Which of 9 crystals of space group P-3m1 has a volume per atom of 12.368 Å³, within 1.000 Å³? The volume per atom is computed one candidate at a time with PBE in VASP.

The table gives the mean atomic mass, known beforehand for all candidates.

| candidate | mean atomic mass (u) |
|---|---|
| Cs4NbBiCl12 | 69.9 |
| ZrTa2N3 | 82.5 |
| SiGe | 50.4 |
| MgB2C2 | 14.0 |
| Li2CoNiO4 | 24.4 |
| ZrNb2C3 | 52.2 |
| Al3Ni2Ru | 49.9 |
| CsInI2 | 125.4 |
| Co3B | 46.9 |

The choice uses a trend from earlier results for crystals of space group P-3m1: where the mean atomic mass is higher, the volume per atom is mostly larger too.

First candidate MgB2C2, result 7.463 Å³. As the value fell short of the target, Li2CoNiO4, whose mean atomic mass is higher at 24.4 u, was calculated next and gave 8.613 Å³. Joining the last two results by a straight line, the target falls at a mean atomic mass of about 58.4 u. Next is ZrNb2C3, at 52.2 u: 11.805 Å³. So this one matches 12.368 Å³, and the search ends here.